# Tuning the volume per atom of Nb3CrN4 (Imm2) by biaxial strain in the (010) plane

At which biaxial strain in the (010) plane does the volume per atom of Nb3CrN4 (Imm2) come to 9.78 Å³, within 0.01 Å³? Calculations with PBEsol in the unnamed code answer this. Runs are available only at the following settings: -1.5, -1, -0.5 and 0 %.

The first calculation is done at -0.5 % and comes out at 9.94 Å³. Going to -1.5 % is the natural next step, because the value is too high and stretching a crystal usually gives it more volume. The run at -1.5 % gives 9.78 Å³. That is within the tolerance of the target, so the search ends after two runs in total.